Task: find the strain along [100] under uniaxial stress at which the mean nearest-neighbour distance of Sr2TiNbO6 (P4/mmm) reaches 2.111 Å, within 0.001 Å. Calculations use PBEsol in VASP 6.6.1. We can run at -3, -1.5, 0, +1.5 and +3 % and at no other setting.

Run 1 at 0 % gives 2.123 Å. Current result: too high. From physics, stretching a crystal usually moves its atoms apart. So the search moves to -3 %. Result: 2.099 Å. By a straight line through the last two results, the target lies at about -1.5 %. Closest setting: -1.5 %. It gives 2.111 Å. The target was 2.111 Å. This result is within the tolerance, so the search stops.